Here the target is a volume per atom of 8.926 Å³ for Al2O3 (R-3), within 0.010 Å³, and the quantity we vary is the strain along [0001] under uniaxial stress. Calculations are done with PBEsol in the unnamed plane-wave code. Keep in mind that calculations are available only at -1, 0, +1 and +2 %, so the answer has to be one of these settings.

At +2 %, the first calculation yields 9.132 Å³.

So far the result is too high. Recall that stretching a crystal usually gives it more volume. Following that, we try 0 % next and obtain 8.996 Å³.

A straight line through the last two runs reaches the target at about -1.0 %. The nearest available setting is -1 %, which gives 8.929 Å³.

That is within the tolerance, which ends the search after three runs.